Which of 15 crystals that contain aluminium has a band gap of 4.147 eV, within 0.200 eV? The band gap is calculated with vdW-DF in SIESTA 5.4.2, one candidate at a time.

For each candidate, the mean nearest-neighbour distance is known from earlier work. The table collects these results.

| candidate | mean nearest-neighbour distance (Å) |
|---|---|
| AlB3N4 (P-43m) | 1.66 |
| ScAl2GaO6 (R3) | 1.94 |
| CaLiAlF6 (P312) | 1.94 |
| AlB5N6 (Amm2) | 1.49 |
| AlCuO2 (P6_3/mmc) | 1.92 |
| AlBN2 (Amm2) | 1.57 |
| TaAl (P4/mmm) | 2.85 |
| Sc3AlGaN5 (Cm) | 2.16 |
| Al2O3 (R-3c) | 1.88 |
| LaAlO3 (I4/mcm) | 2.07 |
| TaAl3 (I4/mmm) | 2.75 |
| AlCu (R-3m) | 2.66 |
| AlGaIn2Sb4 (Fmm2) | 2.80 |
| ScAlGa2N4 (R3m) | 2.15 |
| AlGaIn2P4 (Fmm2) | 2.47 |

In earlier results for crystals that contain aluminium, the mean nearest-neighbour distance and the band gap mostly move in opposite directions. A larger mean nearest-neighbour distance thus points to a smaller band gap. This guides the choice.

For TaAl3, the first candidate, the band gap is 0.000 eV.

This lies below the target. We therefore try ScAl2GaO6, whose mean nearest-neighbour distance is smaller, at 1.94 Å. Its result is 4.189 eV.

The crystal matches the target within the tolerance. The search ends.